Target: minimum direct gap of CdSiGeSnO7 (P1) at 2.151 eV ± 0.020 eV. Variable: biaxial strain in the (001) plane. Method PBE, program VASP 6.6.1. Runs are available only at -2, -1, 0, +1 and +2 %.

Run 1, at 0 %: 2.241 eV. Value too high. Probe at +2 % to find the direction: 2.064 eV. From a linear fit to the last two runs, target near +1.0 %. Closest setting +1 % gives 2.155 eV. This is within the tolerance around the target of 2.151 eV, so the search ends here after three runs.